## Formation energy among crystals that contain titanium

Calculations with r2SCAN in the unnamed plane-wave code are made, one candidate after another, to find which of 11 crystals that contain titanium reaches a formation energy of -1.3694 eV/atom within 0.0900 eV/atom.

The table below gives, for each candidate, the mean nearest-neighbour distance obtained in earlier calculations.

| candidate | mean nearest-neighbour distance (Å) |
|---|---|
| ZrTiCo2Sb2 (P-4m2) | 2.5749 |
| Ti12Zn2TlSn (P-6m2) | 2.8701 |
| Ti3Sn (P6_3/mmc) | 2.9139 |
| Hf2TiO6 (C222) | 1.8667 |
| ZrTi3Ni4Ge4 (P-43m) | 2.4440 |
| PbTiO3 (cubic perovskite) | 2.1305 |
| TiTaNb2N4 (P4mm) | 2.1749 |
| TiMnRhGe (F-43m) | 2.5729 |
| TiTaC (P3m1) | 2.1519 |
| Ti2Sn (P6_3/mmc) | 2.7573 |
| TiVIrMo (F-43m) | 2.6559 |

For crystals that contain titanium, previous results indicate that the formation energy is mostly higher where the mean nearest-neighbour distance is larger. The choice of the next candidate is based on this trend.

1. The first calculation concerns ZrTiCo2Sb2, and the result is -0.7067 eV/atom.
2. This is too high, so a crystal with a smaller mean nearest-neighbour distance is taken next: ZrTi3Ni4Ge4, whose mean nearest-neighbour distance is 2.4440 Å. It gives -0.7639 eV/atom.
3. A smaller mean nearest-neighbour distance is called for, as the last value was too high. For TiTaNb2N4, with a mean nearest-neighbour distance of 2.1749 Å, the calculation gives -1.3131 eV/atom.

This crystal therefore meets the requirement, and the search ends.